HfMoCN (P3m1): finding the biaxial strain in the (0001) plane that gives a chosen density of states near the Fermi level

At which biaxial strain in the (0001) plane does the density of states near the Fermi level of HfMoCN (P3m1) come to 0.42 states/eV per atom, within 0.01 states/eV per atom? I answered this with PBE calculations in Quantum ESPRESSO 7.5. The structures used here had already been relaxed with PBEsol. Runs can be done at -1.5, 0, +1.5 and +3 % and at no other setting.

My first run was at 0 %. It gave 0.36 states/eV per atom.
The value is too low, and one run alone does not show the direction. A second run at +1.5 % gave 0.42 states/eV per atom.
Since this lies within the tolerance, no further runs were needed. The search took two runs in total.